## Which biaxial strain in the (100) plane gives Ti2PdPtSi2 (Pmn2_1) the density we want?

The task is to find the biaxial strain in the (100) plane at which Ti2PdPtSi2 (Pmn2_1) has a density of 8.51 g/cm³, within 0.01 g/cm³. I use PET-OMAD-S in UPET for the calculations. Keep in mind that the calculations cover just 0, +1, +2 and +3 %. Values in between were not computed.

Starting at 0 %, I obtain 8.66 g/cm³. The current result is too high. I use the fact that stretching a crystal usually lowers its density to choose the side, and run +1 %. The result is 8.59 g/cm³. By a straight line through the two most recent points, the target lies at about +2.1 %. At +2 %, the closest setting I can use, I get 8.51 g/cm³. The result lies within the tolerance, so I am done after three runs.